A search was made among 11 crystals of three elements for an effective electron mass of 0.235 mₑ, within 0.020 mₑ, with each candidate calculated in turn using AM05 in Quantum ESPRESSO 7.5. Before these calculations, the structures were relaxed with r2SCAN. The following table records the minimum direct gap of the candidates, taken from calculations made earlier.

<table>
<tr><th>candidate</th><th>structure</th><th>minimum direct gap (eV)</th></tr>
<tr><td>Na3GaF6</td><td>Fm-3m</td><td>5.67</td></tr>
<tr><td>HfGeO4</td><td>R-3m</td><td>2.02</td></tr>
<tr><td>Na3YF6</td><td>Fm-3m</td><td>5.44</td></tr>
<tr><td>Na3BN2</td><td>P2_1/c</td><td>1.97</td></tr>
<tr><td>GaBP2</td><td>P-4m2</td><td>0.69</td></tr>
<tr><td>CsNbO3</td><td>Amm2</td><td>4.35</td></tr>
<tr><td>La2Se2S</td><td>P-3m1</td><td>1.76</td></tr>
<tr><td>Na3InF6</td><td>Fm-3m</td><td>4.97</td></tr>
<tr><td>CaZn2O3</td><td>P3m1</td><td>1.24</td></tr>
<tr><td>Na3TlF6</td><td>Fm-3m</td><td>3.53</td></tr>
<tr><td>Na3ScF6</td><td>Fm-3m</td><td>5.87</td></tr>
</table>

In earlier results for crystals of three elements, crystals whose minimum direct gap was larger mostly also had a larger effective electron mass. Candidates were chosen with this in mind. For HfGeO4, the first candidate, the calculated effective electron mass was 0.384 mₑ. To lower the result, a candidate with a smaller minimum direct gap was selected, namely CaZn2O3 (1.24 eV). It gave 0.231 mₑ. With this result the search was complete, as the crystal met the target.